### Locating the biaxial strain in the (010) plane that yields a desired density for CoNiPt2 (Cmmm)

The aim is a density of 15.52 g/cm³ (tolerance 0.02 g/cm³) for CoNiPt2 (Cmmm), to be reached by varying the biaxial strain in the (010) plane. Calculations use MACE-MPA-0 in MACE. Calculations are available only at -2, -1, 0, +1 and +2 %.

A first calculation at 0 % returns 15.61 g/cm³. The value obtained so far is too high. It is known that stretching a crystal usually lowers its density, so the search moves to +2 % and obtains 15.39 g/cm³. Linear estimation from the two latest runs gives about +0.8 %. The nearest available setting is +1 %, which returns 15.51 g/cm³. This lies within the tolerance, and the search ends after three runs.